Among 9 crystals of space group P-6m2, we look for one whose minimum direct gap equals 4.31 eV, within 0.06 eV, calculating one candidate after another with r2SCAN+D4 in VASP 6.6.1. A relaxation with PBE+D3(BJ) precedes these calculations and supplies the crystal structures. For all candidates, the mean atomic mass is available beforehand, as listed below.

| candidate | mean atomic mass (u) |
|---|---|
| InS | 73.4 |
| GaTe | 98.7 |
| GaInS2 | 62.2 |
| AlB5N6 | 13.8 |
| InSe | 96.9 |
| Al2GaBN4 | 23.8 |
| InTe | 121.2 |
| GaInTe2 | 109.9 |
| GaInTeSe | 97.8 |

The search draws on earlier results for crystals of space group P-6m2, which show that a higher mean atomic mass mostly comes with a smaller minimum direct gap. A calculation on InSe opens the search and returns 0.70 eV. The result lies below the target. We move to a lower mean atomic mass and take AlB5N6 (13.8 u), which yields 4.33 eV. That identifies the crystal in question, which ends the search after two runs.